Selection of a crystal by density from crystals that contain selenium

Target: a density of 4.36 g/cm³, within 0.09 g/cm³. Candidates: 14 crystals that contain selenium. Method: PET-MAD-S 1.6 in UPET, one candidate per run.

The candidates and their known mean atomic masses:

```
candidate     structure  mean atomic mass (u)
HgCdSe2          Pmn2_1                   118
SnPb4Te2SeS2       Imm2                   135
Ti2ZnCdSe2C2       Pmm2                    57
ZnGa4CdSe8           C2                    78
Al2TeSe          P4/mmm                    65
NbTl3Se4          I-43m                   128
MgHgSe2            P3m1                    96
Sn4Te2SeS          Pmm2                   105
Ag3AsSe3            R3c                    91
Ba2Ag2SeC         P-6m2                    97
Mg2SeS           Pmc2_1                    40
Sn2SeS             R-3m                    87
Al2CuAgSe4          I-4                    68
MgZn2CdSe2S2       Cmm2                    61
```

The choice of the next candidate follows a trend from earlier results for crystals that contain selenium: where the mean atomic mass is higher, the density is mostly higher as well.

Run 1: SnPb4Te2SeS2, with a density of 7.37 g/cm³.

Above target, so the next candidate is MgZn2CdSe2S2, with a lower mean atomic mass of 61 u. It gives 4.36 g/cm³.

The search ends with this crystal.